### Zn2SeS (P3m1): finding the right biaxial strain in the (0001) plane for a target Poisson's ratio

Goal for Zn2SeS (P3m1): find the biaxial strain in the (0001) plane at which its Poisson's ratio reaches 0.3261, within 0.0006. We calculate this with PBEsol in Quantum ESPRESSO 7.5. The available settings are limited to -1.5, -1, -0.5 and 0 %, and the answer must be sought among these.

The first run, at −1 %, gives 0.3217.

That falls short, but one run isn't enough to pick a direction. At −1.5 % we get 0.3259. That matches 0.3261 within the tolerance. Search finished.